## Choosing the biaxial strain in the (0001) plane for a target mean nearest-neighbour distance in Al2S3 (R-3c)

This section looks for the biaxial strain in the (0001) plane that brings the mean nearest-neighbour distance of Al2S3 (R-3c) to 2.415 Å within 0.003 Å. Each run is a PBE calculation in VASP. Calculations are limited to this set: 0, +1, +2 and +3 %.

At 0 %, our first calculation gives 2.391 Å. A value that is too low has to be corrected, and because stretching a crystal usually moves its atoms apart, the correction means going to +1 %. That run gives 2.406 Å. A straight line through the last two runs reaches the target at about +1.6 %. The nearest setting available is +2 %, which gives 2.422 Å. The search ends without a match. The results for +1 % and +2 %, which sit next to each other, bracket the target of 2.415 Å, yet both miss it by more than the tolerance. +2 % is closer, at 2.422 Å, and a linear estimate puts the target at about +1.6 %.